I now ask what biaxial strain in the (001) plane brings the in-plane stress of RbAuSe (Cmcm) to -0.271 GPa, allowing a tolerance of 0.060 GPa. To find out, I carried out a series of PBEsol calculations in VASP. The available data are limited to the settings -2, -1, +1 and +2 %.

I started the search at -2 %, where the value comes out as -0.648 GPa.

The search has so far produced a value that is too low. As more stretching needs more tensile stress, the setting to try next is -1 %. Its result is -0.304 GPa.

With this result inside the tolerance, no further runs are needed. The search took two runs.